Using PBEsol in VASP 6.6.1, we calculate the density of states near the Fermi level of 9 crystals of space group Fmmm one by one until one reaches 0.549 states/eV per atom within 0.030 states/eV per atom. All calculations use structures relaxed with PBE. The mean atomic mass of each candidate is already known:

| candidate | mean atomic mass (u) |
|---|---|
| TiMo2 | 80 |
| TaNb4 | 111 |
| W5Mo2 | 159 |
| TaMo4 | 113 |
| ReWB | 127 |
| TaW4 | 183 |
| TaW6 | 183 |
| Fe2Co | 57 |
| TaW2 | 183 |

In earlier results for crystals of space group Fmmm, the density of states near the Fermi level is mostly lower where the mean atomic mass is higher. This is used to pick candidates.

TiMo2 comes first and gives 1.061 states/eV per atom. The result is above the target, so the next candidate has a higher mean atomic mass. ReWB, at 127 u, gives 0.554 states/eV per atom. That matches the target of 0.549 states/eV per atom, so this crystal is the one sought. The search ends after two runs.